We look among 15 crystals that contain cadmium for a bulk modulus of 68 GPa within 4 GPa, calculating one candidate after another with SevenNet-0 in SevenNet 0.13.0.

Earlier calculations give the mean nearest-neighbour distance of each candidate:

| candidate | structure | mean nearest-neighbour distance (Å) |
|---|---|---|
| MgZn6CdS8 | P-42m | 2.3870 |
| CdHgS2 | P3m1 | 2.5853 |
| MgZn2CdS4 | Cm | 2.4030 |
| Ba3CdSb2O9 | P-3m1 | 2.2120 |
| Mg4CdO5 | Immm | 2.1183 |
| MgZn4CdO6 | Cm | 2.0142 |
| Li2Cd2PN | R3m | 2.3621 |
| Cd6Te3SeS2 | P31m | 2.6678 |
| MgCd4Se2S3 | Cm | 2.7065 |
| Zn4CdO5 | R3m | 2.0143 |
| CdSiCS | P3m1 | 2.0898 |
| Ti2MnCdO6 | R3 | 1.9508 |
| Zn3CdHgS5 | R3m | 2.4074 |
| Sc2Zn2CdO6 | R3m | 2.0460 |
| CdSiAs2 | I-42d | 2.4733 |

In earlier results for crystals that contain cadmium, mean nearest-neighbour distances and bulk moduli mostly move in opposite directions, a larger mean nearest-neighbour distance going with a lower bulk modulus. This guides the choice. Start with Sc2Zn2CdO6: 135 GPa. Too high. Next is CdSiAs2, whose mean nearest-neighbour distance is larger (2.4733 Å). Result: 58 GPa. The last two results, joined by a straight line, point to a mean nearest-neighbour distance near 2.4178 Å. Zn3CdHgS5, at 2.4074 Å, comes nearest and gives 61 GPa. A linear estimate places the target near a mean nearest-neighbour distance of 2.2536 Å. Of the remaining candidates, Ba3CdSb2O9 (2.2120 Å) is closest and yields 112 GPa. Linear estimate from the last two results: mean nearest-neighbour distance about 2.3806 Å. Closest remaining: MgZn6CdS8 at 2.3870 Å, result 66 GPa. The result meets 68 GPa within the tolerance, and this crystal is the one looked for.